Wanted is the strain along [1-100] under uniaxial stress at which the band gap of MgCdGeSnO6 (R3) comes to 1.605 eV, give or take 0.004 eV. The answer comes from calculations with PBEsol in VASP. The available settings are limited to -2, -1, 0, +1 and +2 %.

The search begins at 0 %, which gives 1.593 eV. This is too low. One run does not show which way to go, so a second run follows at −1 %. It gives 1.614 eV. The settings −1 % and 0 % are neighbours. The target 1.605 eV lies between their results. Neither result is within the tolerance. The closest is −1 %, with 1.614 eV. A straight line between the two results reaches 1.605 eV at about −0.6 %.